Search for the strain along [010] under uniaxial stress that brings the band gap of CaMgCl4 (C2/m) to 5.03 eV, within 0.01 eV, using PBE+D3(BJ) calculations in Quantum ESPRESSO 7.5. The available settings are -1, 0, +1 and +2 %. No runs are possible between or beyond them.

The first calculation, at 0 %, comes out at 5.06 eV. The value is too high, but a single run gives no direction. Tried -1 % next and got 5.09 eV. Drawing a straight line through the last two points puts the target near +1.0 %. The closest setting on offer is +1 %. Result: 5.03 eV. This is close enough to 5.03 eV, so the search ends here, after three runs.